# The formation energy of crystals that contain palladium: a search for a given value

To find a crystal among 9 crystals that contain palladium with a formation energy of −0.6868 eV/atom, within 0.0300 eV/atom, the candidates were calculated one by one with PBE, using VASP 6.6.1. The table below lists the volume per atom of the candidates, as obtained in earlier calculations.

| candidate | volume per atom (Å³) |
|---|---|
| PdMoGe (P4/nmm) | 16.18 |
| Au3Pd3Sn2 (R-3m) | 18.12 |
| In3Pd8Sb (P-6m2) | 17.24 |
| Ag5PdSn2 (Pmm2) | 18.80 |
| Ni2Pd (I4/mmm) | 12.48 |
| MnPd3SiGe (Pnma) | 14.67 |
| Lu2NiPdGe2 (Pmmn) | 17.89 |
| EuPdRuAs2 (P4/nmm) | 19.06 |
| Cs2Ni2PdSe4 (C2/m) | 29.42 |

For crystals that contain palladium, a larger volume per atom had mostly coincided with a lower formation energy in earlier results, so candidates were selected with this in mind. Starting with Au3Pd3Sn2, the formation energy was found to be −0.2473 eV/atom. As the result lay above the target, Cs2Ni2PdSe4 was taken next for its larger volume per atom of 29.42 Å³, and it gave −0.6976 eV/atom. This crystal therefore matched the target of −0.6868 eV/atom, and the search was complete after two runs.